To find which of 15 crystals of space group P-3m1 had a Debye temperature of 479 K (tolerance 10 K), I calculated the Debye temperature candidate by candidate using UPET with PET-MAD-S 1.6.

The mean atomic mass of each candidate was already known and is listed below.

| candidate | mean atomic mass (u) |
|---|---|
| Ru3WN4 | 68 |
| AlIn2Sb3 | 104 |
| KTiS2 | 38 |
| Nb4Si2CN | 57 |
| Mg3Pd2 | 57 |
| Ca2MgF6 | 24 |
| Al2W4CN | 102 |
| CuAuSn2 | 124 |
| Be2PbP2 | 57 |
| TiNb2C3 | 45 |
| CaCd2P2 | 65 |
| ZrHfVN3 | 60 |
| Cd6Te5Se | 116 |
| Sn3SeS2 | 83 |
| Cd2PbSe3 | 111 |

Earlier results for crystals of space group P-3m1 showed that those with a higher mean atomic mass mostly had a lower Debye temperature, so I used that to guide the choice.

First I calculated CuAuSn2. Its Debye temperature was 203 K. Too low, so I moved to a lower mean atomic mass and tried Ru3WN4, whose mean atomic mass is 68 u. The result was 372 K. A linear estimate from the previous two results put the target at a mean atomic mass near 33 u. Next was KTiS2, whose mean atomic mass of 38 u was the closest left, and it came out at 419 K. Since the value was too low, I went for Ca2MgF6, with a lower mean atomic mass of 24 u. It came out at 477 K. That matched the target of 479 K within the tolerance, which made this crystal the answer.